For TaWS4 (P-6m2), a mean nearest-neighbour distance of 2.434 Å is targeted, with a tolerance of 0.002 Å. The biaxial strain in the (0001) plane is varied, and each setting is calculated with r2SCAN+D3(BJ) in VASP 6.6.1. The search is restricted to -1.5, 0, +1.5 and +3 %, since runs are possible at these settings alone.

The first run, at +3 %, gives 2.459 Å. The value obtained so far was too high. It is known that stretching a crystal usually moves its atoms apart. The next run therefore used 0 %, on the side this points to. It gave 2.435 Å. This value is within the tolerance. The search ends after two runs.